## Locating the share of Se replaced by Te at which PdSe (NiAs type) reaches a set density

We search for the share of Se replaced by Te that brings the density of PdSe (NiAs type) to 8.85 g/cm³, allowing 0.04 g/cm³, using PBEsol in the unnamed code. The setting can take the values 0, 16.7, 50, 83.3 and 100 %, and runs at intermediate settings are not possible.

A first run at 100 % yields 9.25 g/cm³. Run one was made at the edge of the available settings. Its value was too high, which leaves settings on one side only. Setting 50 % comes next and gives 8.94 g/cm³.

Right direction, not far enough: we move on to 16.7 % and obtain 8.74 g/cm³. Between the neighbouring settings 16.7 % and 50 %, the result passes 8.85 g/cm³, but neither setting lands within the tolerance. The best available is 50 %, which gives 8.94 g/cm³. Interpolating linearly between the two results gives an estimate of about 35 %.